# Finding a crystal with a chosen formation energy among crystals that contain gallium

One at a time, candidates from 14 crystals that contain gallium are calculated with PET-OMAD-S in UPET, until one shows a formation energy of -0.329 eV/atom within 0.040 eV/atom. The following values of volume per atom come from earlier calculations on the candidates.

| candidate | structure | volume per atom (Å³) |
|---|---|---|
| ScAl2Ga3N6 | P-4m2 | 11.516 |
| AlGa2SbAs2 | Pmn2_1 | 24.597 |
| GaIn2P3 | I-4m2 | 23.569 |
| BaAl2Ga2 | Fmmm | 22.399 |
| Y2Sc4AlGaN8 | Fmmm | 11.425 |
| AlGaCu6 | Pmm2 | 11.983 |
| YGa3 | Cu3Au type | 18.635 |
| GaIn3N4 | P6_3mc | 14.397 |
| AlGaInSb3 | P3m1 | 30.661 |
| GaAs | wurtzite | 22.709 |
| Ga2In2As3P | Fmm2 | 24.686 |
| Al3Ga5As5P3 | P3m1 | 21.805 |
| Ga4BiSb3 | Amm2 | 29.255 |
| Al5GaAs6 | P31m | 22.877 |

In earlier results for crystals that contain gallium, volume per atom and formation energy have mostly risen together, a larger volume per atom going with a higher formation energy. This helps decide which candidate to try.

For the first candidate, AlGa2SbAs2, the result is -0.264 eV/atom. Too high, so GaIn2P3 is tried next, with a smaller volume per atom of 23.569 Å³. Its result is -0.250 eV/atom. The result for GaIn2P3 does not follow the rule of thumb and lies further from the target. Other factors besides the volume per atom play a part, and the search goes on. Since the value is too high, the search turns to a smaller volume per atom, choosing BaAl2Ga2 (22.399 Å³). It gives -0.336 eV/atom. With this result the target is met, and the search among the crystals is complete.